The target is a volume per atom of 11.412 Å³ for MnFeNi2 (C2/m), with an accepted deviation of 0.010 Å³. The required strain along [100] under uniaxial stress is found from a series of MACE-MPA-0 calculations in MACE. Runs are possible at the following settings only: -1, 0, +1 and +2 %.

Starting at 0 %, the first result is 11.440 Å³.

So far the result is too high. It is known that stretching a crystal usually gives it more volume. The search is therefore moved to -1 %, and 11.387 Å³ is obtained. A setting within the tolerance is not found. The results for the adjacent settings -1 % and 0 % lie on either side of the target of 11.412 Å³, each outside the tolerance. Of the two, -1 % is closer, at 11.387 Å³. The target is estimated to be reached at about -0.5 % by a straight line between them.